Aim: find the biaxial strain in the (001) plane at which the strain normal to the plane of Ti3NbC4 (Pmmm) reaches 1.5 %, within 0.1 %. Calculations with PET-OMAD-S in UPET answer this. The available settings are -2.4, -1.2, +1.2 and +2.4 %. No other setting can be run.

Start at -1.2 %. The run gives 0.8 %. The value is too low. We know that a crystal that is stretched in a plane usually gets thinner across it. So we move to -2.4 %. The result is 1.6 %.

This is close enough. The search stops. Exactly 1.5 % lies at about -2.25 %, interpolated between the runs.